Task: find the pressure at which the mean nearest-neighbour distance of PdPt3Si2Ge2 (Pm) reaches 2.429 Å within 0.001 Å, using r2SCAN calculations in VASP. Runs are possible only at 0, 2, 4 and 8 GPa.

First, at 0 GPa, the result is 2.446 Å. So far the value is too high, and pressure usually brings the atoms closer together. This points to 2 GPa, giving 2.441 Å. The last two runs, joined by a straight line, point to about 6.8 GPa. At 8 GPa, the closest available, the result is 2.429 Å. The target of 2.429 Å is met within the tolerance, and the search stops here.